Reaching a wanted mean nearest-neighbour distance in Na3AgS2 (Ibam) by adjusting the biaxial strain in the (001) plane

Our aim is to find the biaxial strain in the (001) plane at which Na3AgS2 (Ibam) has a mean nearest-neighbour distance of 2.5989 Å, within 0.0007 Å. To this end we carry out a series of SevenNet-l3i5 calculations in SevenNet. The calculations, however, can be carried out only at -0.5, 0, +0.5 and +1 %, so any answer has to come from among these settings.

Starting at 0 %, we obtain 2.6008 Å. So far the result is too high. Physics tells us that stretching a crystal usually moves its atoms apart, and following that hint we move to -0.5 %, where the value comes out at 2.5972 Å. The search ends without a setting that hits the target. The results for the neighbouring settings -0.5 % and 0 % bracket 2.5989 Å, but neither lies within the tolerance. Interpolating linearly between them, the target would be reached at about -0.26 %, while the closest actual result is that of -0.5 %, 2.5972 Å.